Search for AlCuO2 (R-3m): at what biaxial strain in the (0001) plane is the minimum direct gap equal to 2.531 eV, within 0.004 eV? Each run is a PBEsol calculation in VASP. Runs are available only at -3, -2, -1 and 0 %.

Starting at 0 % gives 2.559 eV. The first run used the setting at the end of the range, and its value was too high. Only settings on one side remain. The next run uses −2 % and gives 2.500 eV. A straight line through the last two runs reaches the target at about −0.9 %. The nearest setting available is −1 %. It gives 2.529 eV. Result: −1 %, with 2.529 eV. This meets the target.